Effect of share of In replaced by Sc on the volume per atom of InN (zinc blende)

At which share of In replaced by Sc does the volume per atom of InN (zinc blende) equal 14.61 Å³, within 0.08 Å³? The question is answered by AM05 calculations in SIESTA 5.4.2. Runs are restricted to the settings 0, 25, 50, 75 and 100 %.

A first calculation at 100 % gives a value of 14.29 Å³.

The value from the first run was too low, and that run already used an extreme setting. So the search can only go one way. 75 % comes next and gives 14.64 Å³.

As this is within the tolerance of the target value, no further runs were made. The search required two runs.

Interpolation between the runs places exactly 14.61 Å³ at about 77.1 %.